Matching a desired band gap within crystals that contain lead

This study searches 11 crystals that contain lead for a band gap of 0.453 eV within 0.080 eV. Each candidate is evaluated in turn with BLYP as implemented in Quantum ESPRESSO. Structural relaxation was carried out beforehand at the PBE level. The table below lists the previously known mean atomic mass of each candidate.

```
candidate	structure	mean atomic mass (u)
Pb4TeSeS2	R3m	137.44
ZrTiPb2O6	P4mm	64.95
HfTiPb2O6	Pmm2	73.68
WSi2PbO8	Pm	47.93
ZrTiPb2O6	Pmm2	64.95
Pb2TeSe	P4/mmm	155.24
Pb4Se3S	Pm-3m	137.22
TiSnPb2O6	P4mm	67.70
HfTiPb2O6	P4mm	73.68
Cd2PbF6	I4/mmm	60.67
TiSnPb2O6	Pmm2	67.70
```

Previous results for crystals that contain lead reveal an inverse correlation: those with a higher mean atomic mass mostly exhibit a smaller band gap. This informs the order of evaluation.

We begin with TiSnPb2O6 (Pmm2), for which the band gap is 1.970 eV. The result is above the target, so Pb4Se3S, with a higher mean atomic mass of 137.22 u, is calculated next and gives 0.464 eV. This crystal thus satisfies the target, and the search ends after two runs in total.